Among 13 crystals that contain aluminium, one with a band gap of 1.8 eV, within 0.1 eV, is sought. The band gap is calculated for one candidate after another with mBJ in VASP 6.6.1. Relaxation of the structures had been carried out beforehand with r2SCAN. Each candidate is listed below with its mean atomic mass, known in advance.

```
candidate       structure  mean atomic mass (u)
Y2AlN3               Immm                    41
Sc2Al3InN6           Amm2                    31
AlGa2InO6              Cm                    38
Ga3AlAs4            P-43m                    67
Al3CuAs2Te2         P-4m2                    69
Sc3AlN4              P2/m                    27
Al4As3P               R3m                    45
Al5InN6                Cm                    28
GaAl3As4            P-43m                    56
Sc2AlIn2N5           C2/m                    42
AlIn2As3             Imm2                    80
AlGa10InSb8As4         P1                    88
LaSc5Al2O12            Cm                    30
```

The choice is guided by earlier results for crystals that contain aluminium, in which those with a higher mean atomic mass mostly have a smaller band gap.

1. AlGa10InSb8As4 is calculated first and yields 0.7 eV.
2. The value lies below the target. The next candidate, Al3CuAs2Te2, has a lower mean atomic mass (69 u) and yields 1.3 eV.
3. A mean atomic mass of about 53 u is estimated for the target by a straight line through the last two points. GaAl3As4, with 56 u, comes nearest and yields 1.9 eV.

This crystal is therefore the one sought, and the search is ended.